# Searching point defects in crystals that contain magnesium for a wanted defect formation energy

Among 9 point defects in crystals that contain magnesium, which one reaches a defect formation energy of 10.2 eV within 0.3 eV? The defect formation energy is calculated for a single candidate at a time, using PBE in VASP.

The table below gives the outward shift of the neighbours for each candidate, as obtained in earlier calculations.

```json
[
  {"candidate": "Mg3ZnO4", "crystal structure": "P4/mmm", "defect": "O vacancy (site 3 of 3), +1.6% biaxial strain in the (001) plane, cell of 31 atoms", "mean outward shift of neighbours (Å)": -0.03},
  {"candidate": "MgZn2Cd3S6", "crystal structure": "P3m1", "defect": "Zn vacancy (site 2 of 2), cell of 35 atoms", "mean outward shift of neighbours (Å)": 0.12},
  {"candidate": "Mg8SiGe3", "crystal structure": "Pm-3m", "defect": "Si-on-Ge antisite, cell of 24 atoms", "mean outward shift of neighbours (Å)": -0.01},
  {"candidate": "MgPtSb", "crystal structure": "half-Heusler", "defect": "Pt vacancy, cell of 23 atoms", "mean outward shift of neighbours (Å)": -0.03},
  {"candidate": "MgCdSn2O6", "crystal structure": "Cm", "defect": "Sn vacancy (site 2 of 2), cell of 29 atoms", "mean outward shift of neighbours (Å)": 0.28},
  {"candidate": "MgBeO2", "crystal structure": "P3m1", "defect": "O vacancy (next to 3 Be and 1 Mg), cell of 35 atoms", "mean outward shift of neighbours (Å)": 0.13},
  {"candidate": "MgZnSiO4", "crystal structure": "Imma", "defect": "Si-on-Zn antisite, cell of 28 atoms", "mean outward shift of neighbours (Å)": 0.15},
  {"candidate": "MgSe", "crystal structure": "rock salt", "defect": "Se vacancy, cell of 53 atoms", "mean outward shift of neighbours (Å)": -0.07},
  {"candidate": "MgGa4CdO8", "crystal structure": "F-43m", "defect": "Ga vacancy, cell of 27 atoms", "mean outward shift of neighbours (Å)": 0.23}
]
```

For point defects in crystals that contain magnesium, earlier results suggest that the defect formation energy is mostly higher where the outward shift of the neighbours is larger. We let this guide the search. For the first candidate, the Si-on-Ge antisite in Mg8SiGe3, the calculation gives 0.4 eV. The value is too low. The Ga vacancy in MgGa4CdO8 has a larger outward shift of the neighbours, namely 0.23 Å, so it comes next, giving 8.6 eV. Drawing a straight line through the last two points, we expect the target at an outward shift of the neighbours of roughly 0.28 Å. The Sn vacancy in MgCdSn2O6, with 0.28 Å, is nearest among those left. Its result is 10.4 eV. The value agrees with the target within the tolerance, and the search is complete after three runs.